## Shear modulus as a selection criterion for crystals that contain silicon

Among 12 crystals that contain silicon we look for a crystal whose shear modulus is 97.0 GPa to within 4.0 GPa. Each candidate is calculated separately with PET-OMAD-S, using UPET 0.3.1.

Earlier calculations have already determined the volume per atom of each candidate. These values are listed here.

| candidate | volume per atom (Å³) |
|---|---|
| Si4Ge3SnC2 (Cm) | 17.3 |
| SiGe7 (P3m1) | 22.4 |
| Si4PbC5 (P3m1) | 11.7 |
| Zn2Si (antifluorite) | 16.4 |
| MgSiAs2 (I-42d) | 23.4 |
| LaMg3Si2 (P6/mmm) | 21.5 |
| BaCaAu2Si2 (Pmm2) | 24.0 |
| Si4SnC5 (Imm2) | 11.3 |
| Ta3Si5C8 (P-4) | 11.8 |
| Ru4Si3Pb (R3) | 14.4 |
| Cd2SiSnAs4 (Ama2) | 25.9 |
| SnSiO4 (I4_1md) | 10.0 |

For crystals that contain silicon, earlier results suggest that a larger volume per atom usually comes with a lower shear modulus, so the choice follows that trend. We start with Ta3Si5C8, which gives 83.8 GPa. Since the value falls short of the target, we turn to a crystal with a smaller volume per atom, SnSiO4 (10.0 Å³). Its result is 97.1 GPa. This crystal is the one sought, and the search ends.